### Biaxial strain in the (001) plane and the mean nearest-neighbour distance of Fe8Co5Pd3 (Cmm2)

For Fe8Co5Pd3 (Cmm2), the biaxial strain in the (001) plane is varied until the mean nearest-neighbour distance lies within 0.0006 Å of 2.4495 Å. The mean nearest-neighbour distance at each setting is calculated with PBE in VASP. Runs are available only at -3, -1.5, 0, +1.5 and +3 %.

Run 1 at -3 %: 2.4400 Å. Because stretching a crystal usually moves its atoms apart, a value that is too low calls for a move toward -1.5 %. That run gives 2.4422 Å. The last two results, joined by a straight line, point to about +3.5 %. We run the nearest available setting, +3 %, and obtain 2.4509 Å. Between -1.5 % and +3 % lies the target, so +1.5 % is run and gives 2.4480 Å. Between the adjacent settings +1.5 % and +3 % the result crosses 2.4495 Å, yet neither run is within the tolerance. Of the two, +3 % is closer, giving 2.4509 Å. A linear estimate puts the crossing at about +2.3 %.

The complete set of runs, in the order they were made, appears in the table below.

| strain (%) | mean nearest-neighbour distance (Å) |
|---|---|
| -3 | 2.4400 |
| -1.5 | 2.4422 |
| 3 | 2.4509 |
| 1.5 | 2.4480 |